The task: find the biaxial strain in the (001) plane at which ZnGeN2 (Pna2_1) has a strain normal to the plane of -1.10 %, within 0.10 %. We use PBE in VASP for each run. Keep the available settings in mind. They are -2.4, -1.2, +1.2 and +2.4 %, and nothing in between.

The first run, at +1.2 %, gives -0.55 %.
The last value was too high. Since a crystal that is stretched in a plane usually gets thinner across it, the right move is toward +2.4 %. The result there is -1.08 %.
That falls within the tolerance. We are done after two runs.